Finding a crystal with a given formation energy among crystals that contain silicon

Which of 10 crystals that contain silicon has a formation energy of -2.009 eV/atom, within 0.070 eV/atom? We calculated the formation energy one candidate at a time with r2SCAN+D4 in the unnamed code.

Earlier calculations give the mean nearest-neighbour distance of each candidate, listed below.

| candidate | mean nearest-neighbour distance (Å) |
|---|---|
| Si3N4 (Fd-3m) | 1.7981 |
| Sr3SiO (Pnma) | 2.6763 |
| Al2Ga2SiO8 (C2/m) | 1.7679 |
| BaNa2Si4 (Ima2) | 2.6927 |
| SrSi2 (P4_332) | 2.6729 |
| AlAgSiS4 (I-4) | 2.2068 |
| GaCuSiO4 (Cc) | 1.6921 |
| CuAgSi4P6 (Cm) | 2.2424 |
| SiC (wurtzite) | 1.8788 |
| SiC (zinc blende) | 1.8821 |

Earlier results for crystals that contain silicon show that those with a larger mean nearest-neighbour distance mostly have a higher formation energy, which guides the choice among these candidates.

Starting with SiC (wurtzite), we obtain -0.371 eV/atom.

The value is above the target, and the next candidate therefore has a smaller mean nearest-neighbour distance. For GaCuSiO4, with 1.6921 Å, the result is -1.985 eV/atom.

The result falls within the tolerance, so this is the crystal the search was looking for.